Target density of CaPd2 (cubic Laves) and the corresponding pressure

The aim is to establish, by MACE-MPA-0 calculations in MACE, the pressure at which the density of CaPd2 (cubic Laves) equals 7.9 g/cm³ to within 0.1 g/cm³. The settings that can be calculated are 0, 4, 8 and 12 GPa. Values in between cannot be run.

The initial run was made at 0 GPa and gave 7.2 g/cm³.
Because pressure raises the density, a value that is too low points towards 8 GPa. That setting is run next and yields 7.8 g/cm³.
That lies within tolerance, and no further runs are needed.